Suppose we need the mean nearest-neighbour distance of YNbO4 (Cmmm) to be 2.026 Å, to within 0.002 Å. At which pressure does that happen? Calculations with PBE in VASP can tell us. Keep in mind that runs can only be done at the following settings: 0, 3, 6 and 12 GPa.

The first calculation, at 0 GPa, gives 2.034 Å.

So far the value is too high. Since pressure usually brings the atoms closer together, the next setting should lie on the side this points to, so we try 6 GPa. It gives 2.017 Å.

Next, we draw a straight line through the last two points. It meets the target near 2.8 GPa, so we run at 3 GPa, the closest setting, and get 2.025 Å.

That is within the tolerance of the target, so the search is finished.